**Searching crystals of four elements for a target effective hole mass**

Which of 16 crystals of four elements has an effective hole mass of 1.81 mₑ, within 0.10 mₑ? The effective hole mass is calculated with vdW-DF2 in SIESTA for one candidate at a time. All calculations start from structures relaxed beforehand with PBE.

The band gap of the candidates, as obtained in earlier calculations, is summarised in the following table.

```
candidate           band gap (eV)
LuYTa2O8 (P2)                4.08
AlGaIn2N4 (Cm)               0.88
YAl2InN4 (Cm)                1.88
AlGaIn2O6 (R3)               1.99
LaLu2BiO6 (P-3m1)            1.32
GaIn2BiO6 (R3)               2.00
AlIn2BN4 (Cm)                0.73
AlGaIn2P4 (R3m)              0.79
Ba2NbInO6 (P4/mmm)           0.31
LuYSi2O7 (C2)                4.69
LaGa2BiO6 (P-3m1)            2.25
YAlIn2N4 (Cm)                0.83
Ga2InB3N6 (P3m1)             0.74
Be3CdHgSe5 (Imm2)            1.40
ScAlIn2N4 (Cm)               1.39
YGa2InN4 (Cm)                0.53
```

For crystals of four elements, earlier results indicate that the band gap and the effective hole mass mostly rise together: a larger band gap tends to accompany a larger effective hole mass. The choice of candidates follows this.

The search starts with Ga2InB3N6, whose effective hole mass comes out as 1.02 mₑ. Because the result is too low, YAl2InN4 is calculated next. Its band gap of 1.88 eV is larger, and it yields 0.71 mₑ. The calculation for YAl2InN4 did not bring the result closer to the target, which shows that factors other than the band gap play a part. The search goes on. To raise the value, the next candidate is LaGa2BiO6, with a larger band gap of 2.25 eV. Its result is 2.39 mₑ. From a linear estimate, the target corresponds to a band gap of about 2.12 eV. The search continues with GaIn2BiO6, whose band gap of 2.00 eV is nearest, and obtains 2.84 mₑ. The result for GaIn2BiO6 moved away from the target, against the rule of thumb, so the band gap does not account for everything. The search continues. To bring the value down, the next candidate is AlGaIn2O6, with a smaller band gap of 1.99 eV. Its result is 1.80 mₑ. With this result the search for a crystal matching 1.81 mₑ is complete.